We want to find the biaxial strain in the (111) plane at which Ge (diamond) has a volume per atom of 25.340 Å³, give or take 0.070 Å³. To get there, we run LAK in VASP. Keep in mind that the choices are 0, +1, +2 and +3 %. We can't do a run at any other setting.

Starting at 0 %, we get 23.960 Å³. We know that stretching a crystal usually gives it more volume. With the current value too low, the sensible next step is +2 %, and that gives 24.847 Å³.

A straight line through the last two runs hits the target at about +3.1 %. The nearest setting we can use is +3 %, which gives 25.298 Å³. That lands inside the tolerance around the target of 25.340 Å³, so we stop.

Here is the whole sequence of runs, first to last.

| strain (%) | volume per atom (Å³) |
|---|---|
| 0 | 23.960 |
| 2 | 24.847 |
| 3 | 25.298 |